**A crystal with a set shear modulus among crystals of four elements**

Looking among 12 crystals of four elements for a shear modulus of 71 GPa within 3 GPa. Shear modulus is calculated for one candidate at a time, with PET-OMat-S in UPET 0.3.1.

The volume per atom of each candidate is known from earlier calculations.

```
candidate	structure	volume per atom (Å³)
CaTiMn4Si4	C2/m	14.7
TaW2MoC4	Amm2	10.8
LiNbTeO6	R3	11.9
Mg3Hg3As2P	P-6	21.8
MnFe3Ni2Pd2	P4mm	12.8
LaEuV2O8	I-4m2	15.2
AlGa2In3As6	P31m	26.7
BaHfCCl	R3m	21.0
CeFeNiSi	Cmcm	16.2
Na3LiBr2Cl2	Cmm2	30.5
Ti2TaAl8W	Imm2	15.8
HgSnTeS	P4/mmm	27.7
```

In earlier results for crystals of four elements, the shear modulus is mostly lower when the volume per atom is larger. This is used to pick candidates.

The first candidate, CaTiMn4Si4, gives 61 GPa. The value lies below the target, and a candidate with a smaller volume per atom is taken: MnFe3Ni2Pd2 (12.8 Å³), which gives 72 GPa. That meets the target. The search ends with this crystal after two runs.